For ScGaCu2O4 (P-3m1), we want the pressure that gives a band gap of 1.539 eV within 0.020 eV. Calculations with r2SCAN in the unnamed code settle this. Keep in mind that runs can be done only at 0, 3, 6 and 12 GPa.

The first run, at 12 GPa, gives 1.714 eV. An extreme setting was used first, and the result was too high. The remaining candidates all lie on one side of it. Next is 3 GPa, with a result of 1.487 eV.

A straight line through the two latest results hits the target at about 5.1 GPa. The closest setting is 6 GPa, with a result of 1.572 eV. Neither 3 GPa nor 6 GPa gives a result within the tolerance, although the target of 1.539 eV lies between them and no setting lies between the two. Of these, 6 GPa is closest, with 1.572 eV. Drawing a straight line between the two results, the target would be reached at about 4.8 GPa.